This section finds the share of Te replaced by S that gives ZnCd2Te3 (C2) a density of 5.45 g/cm³. The tolerance is 0.06 g/cm³. PBEsol calculations in the unnamed plane-wave code are used. The available settings are 0, 16.7, 50, 83.3 and 100 %. No other settings can be run.

At 83.3 %, the first run gives 4.99 g/cm³. The result falls short of the target. With one point the direction is unknown, so we try 16.7 %, which gives 5.74 g/cm³. A linear estimate from the last two runs puts the target near 42 %. We run at 50 %, the closest setting, and get 5.42 g/cm³. That is close enough to 5.45 g/cm³. No further runs are needed.